Dependence of the density of Cu3Se2 (P-42_1m) on biaxial strain in the (001) plane

For Cu3Se2 (P-42_1m), the biaxial strain in the (001) plane yielding a density of 6.796 g/cm³ to within 0.006 g/cm³ is sought. PBEsol calculations with VASP 6.6.1 are used for this purpose. The accessible settings were limited to 0, +0.75, +1.5 and +2.25 %, and no intermediate values were considered.

The first run, at 0 %, gives 6.868 g/cm³. The current value was too high. Given that stretching a crystal usually lowers its density, a run at +0.75 % was carried out, and 6.830 g/cm³ was found.

From a straight line through the two most recent results, the target is expected at about +1.42 %. At +1.5 %, the nearest available setting, 6.792 g/cm³ is obtained. The target of 6.796 g/cm³ is thus met at +1.5 %, with 6.792 g/cm³, after three runs.

The following table gives all runs described above, in the sequence in which they were carried out.

```
strain (%),density (g/cm³)
0,6.868
0.75,6.830
1.5,6.792
```